Among 15 crystals of space group P-6m2, one with an elastic constant C33 of 490.55 GPa is sought. The tolerance is 30.00 GPa. Candidates are calculated one after another with PBEsol in the unnamed code.

The table shows the formation energy for each candidate. These values were obtained in earlier calculations.

\begin{tabular}{lr}
\hline
candidate & formation energy (eV/atom) \\
\hline
TiNb2CN2 & -1.05 \\
Ag2AuSn & 0.05 \\
BaBi & -0.88 \\
ZrNb3N4 & -1.45 \\
TiTaCN & -0.85 \\
TaNbGe2 & 0.29 \\
AgPd2Sn & -0.16 \\
TiTaSi2 & -0.46 \\
TiNbCo6 & -0.24 \\
NbAlC2 & 0.10 \\
Ir3Ru3W2 & -0.28 \\
HfNbC2 & -0.19 \\
TaNb3N4 & -1.30 \\
Nb5C2N3 & -0.92 \\
Zr2Ta2VN5 & -1.34 \\
\hline
\end{tabular}

Among crystals of space group P-6m2, a higher formation energy mostly goes with a lower elastic constant C33. The search uses this to pick candidates.

A first calculation for Ir3Ru3W2 yields an elastic constant C33 of 744.13 GPa.

The value is above the target. The next candidate should have a higher formation energy. TaNbGe2 has 0.29 eV/atom, and it gives 401.74 GPa.

By a straight line through the last two points, the target lies near a formation energy of 0.14 eV/atom. Of the candidates left, NbAlC2 is closest, with 0.10 eV/atom. It yields 490.70 GPa.

This is within the tolerance. This crystal is the one sought.